One at a time, 12 crystals that contain germanium are calculated with PET-OMat-S in UPET until one reaches a mean nearest-neighbour distance of 2.04 Å, within 0.04 Å.

Each candidate's mean atomic mass is known in advance and listed below.

\begin{tabular}{lr}
\hline
candidate & mean atomic mass (u) \\
\hline
ZrSi2Ge2C (P3m1) & 50.78 \\
SiGe2Sn (P3m1) & 73.01 \\
GeSn3O8 (C2/m) & 46.40 \\
Hf2GeN4 (P2\_1/m) & 69.38 \\
Zr6GeBi2 (P-62m) & 115.33 \\
MnNiGe (P6\_3/mmc) & 62.09 \\
GeSnC2 (P3m1) & 53.84 \\
Si3Ge2SnC2 (Cmm2) & 46.53 \\
ZrCo6Si5Ge (P6mm) & 50.61 \\
Ge3P2N2 (P2\_1/m) & 43.98 \\
Cs2Ge2Br3Cl3 (P-4m2) & 75.71 \\
Ni2Pt2Si3Ge (Pm) & 83.05 \\
\hline
\end{tabular}

Within crystals that contain germanium, earlier results indicate that the mean nearest-neighbour distance is mostly larger where the mean atomic mass is higher. This guides which candidate comes next.

First calculated is SiGe2Sn: 2.51 Å. Too high, so the search moves to a lower mean atomic mass and takes Ge3P2N2 (43.98 u), which yields 2.01 Å. The search ends here. This crystal meets the target of 2.04 Å.